## Identifying, among crystals of space group F-43m, a crystal of given maximum zone-centre phonon frequency without LO shift

The aim is to identify, among 15 crystals of space group F-43m, a crystal whose maximum zone-centre phonon frequency without LO shift is 233 cm⁻¹ within 10 cm⁻¹. Candidates are calculated sequentially with PET-MAD-S 1.6, using UPET. The table below gives the known mean atomic mass of every candidate.

```
candidate    mean atomic mass (u)
Ta4InTe4Se4                128.07
CsRbTlSbCl6                 75.72
CsNaGeCl6                   49.03
LiIn2Cd                     87.25
AgAu2Sn                    155.13
Mg2ZnTl                     79.59
HfSiO4                      45.10
CsRbInAuCl6                 74.29
TiInAgPd                    94.24
Na2AuSn                     90.41
MgZrTlIr                   128.03
ZrHfAl4                     62.94
AlAg2Pd                     87.29
CsLiMoS4                    52.01
TiAgPdSi                    72.56
```

Within crystals of space group F-43m, earlier results associate a higher mean atomic mass mostly with a lower maximum zone-centre phonon frequency without LO shift, which guides the choice.

The first calculation, for AgAu2Sn, gives 114 cm⁻¹. With the value too low, the next choice is Ta4InTe4Se4, whose mean atomic mass of 128.07 u is lower. The calculation gives 233 cm⁻¹. The value is within the tolerance of the target, so this is the crystal that was looked for, and two runs were needed.